Target entropy at 298 K in crystals that contain indium

Which of 10 crystals that contain indium has an entropy at 298 K of 30.0 J/(K·mol of atoms), within 1.0 J/(K·mol of atoms)? The entropy at 298 K is calculated with PET-OMAD-S in UPET, one candidate at a time. We start from earlier calculations of the mean nearest-neighbour distance. The table gives it for every candidate.

```
candidate	structure	mean nearest-neighbour distance (Å)
Lu3InC	Pm-3m	2.557
In2CuAgTe4	I-4	2.650
InCu3	Cu3Au type	2.682
Al2GaInN4	P-42m	1.946
Al2InAs2P	I-4m2	2.455
LiIn2Ir	Heusler	2.791
HfInAu2	Heusler	2.897
TiInAg2	Heusler	2.833
AlIn2N3	P-3m1	2.200
GaIn2N3	P-3m1	2.235
```

The choice is guided by earlier results. For crystals that contain indium, a larger mean nearest-neighbour distance mostly means a higher entropy at 298 K.

TiInAg2 is calculated first and gives 41.5 J/(K·mol of atoms). Since the result is too high, the next choice is Lu3InC, with a smaller mean nearest-neighbour distance of 2.557 Å. The calculation gives 38.2 J/(K·mol of atoms). Too high. Next comes GaIn2N3, whose mean nearest-neighbour distance is smaller at 2.235 Å. Its result is 23.7 J/(K·mol of atoms). A straight line through the last two results puts the target at a mean nearest-neighbour distance of about 2.375 Å. Of the remaining candidates, Al2InAs2P comes nearest, at 2.455 Å. It gives 29.9 J/(K·mol of atoms). This crystal meets the target. No further candidates are needed.